Among 11 crystals that contain tungsten, one is sought whose mean nearest-neighbour distance equals 1.7686 Å to within 0.0300 Å. Calculations with PBE in CP2K are made for a single candidate at a time. Each candidate's mean atomic mass is known beforehand and is given in the table below.

\begin{tabular}{lr}
\hline
candidate & mean atomic mass (u) \\
\hline
WS3 (P4/nmm) & 70 \\
CrW2S6O3 (Cmmm) & 55 \\
NbWMo2 (Heusler) & 117 \\
TiWGeC (R3m) & 79 \\
WSO2 (P4/mmm) & 62 \\
AlWAsC (P3m1) & 74 \\
ZrTa4WC6 (P3m1) & 89 \\
AuW (CsCl type) & 190 \\
WMoSO9 (P2/m) & 38 \\
Zn3WS6 (Fm-3m) & 57 \\
TiAlW2 (Heusler) & 111 \\
\hline
\end{tabular}

For crystals that contain tungsten, previous results indicate that the mean nearest-neighbour distance is mostly larger where the mean atomic mass is higher, and the search makes use of this. Zn3WS6 is taken first, and its mean nearest-neighbour distance is 2.5480 Å. This is too high, so a crystal with a lower mean atomic mass comes next: WMoSO9, whose mean atomic mass is 38 u. It gives 1.7804 Å. This crystal is therefore the one being looked for.